**A search among crystals that contain magnesium for a given minimum direct gap: progress report**

Using PBEsol in Quantum ESPRESSO, we calculate the minimum direct gap of 13 crystals that contain magnesium one at a time until we find one at 2.346 eV, within 0.200 eV. The table below lists the volume per atom of each candidate, taken from earlier calculations.

| candidate | structure | volume per atom (Å³) |
|---|---|---|
| KMgSb | P4/nmm | 30.92 |
| Li2MgC2O6 | R-3 | 9.11 |
| Mg2SO | P4/mmm | 13.78 |
| Mg2SeS | P-4m2 | 24.27 |
| MgGe2SnN4 | Cm | 13.34 |
| MgCd4Te2Se3 | R3m | 30.24 |
| Mg3CdS4 | P-43m | 23.06 |
| SrMg2O3 | Immm | 12.16 |
| Mg2SiO4 | spinel | 9.43 |
| Mg3H3N | Pm-3m | 10.52 |
| MgZnGe2O4 | P3m1 | 13.92 |
| Mg4Te2SeS | Amm2 | 28.48 |
| Mg6ZnS7 | R-3m | 17.14 |

Earlier results for crystals that contain magnesium show that those with a larger volume per atom mostly have a smaller minimum direct gap. We use this to guide the choice of candidates.

A first run for MgCd4Te2Se3 yields 0.292 eV.

Since the value is too low, we picked Mg6ZnS7, which has a smaller volume per atom of 17.14 Å³. The result is 2.218 eV.

That matches the target of 2.346 eV within the tolerance, and the search ends after two runs.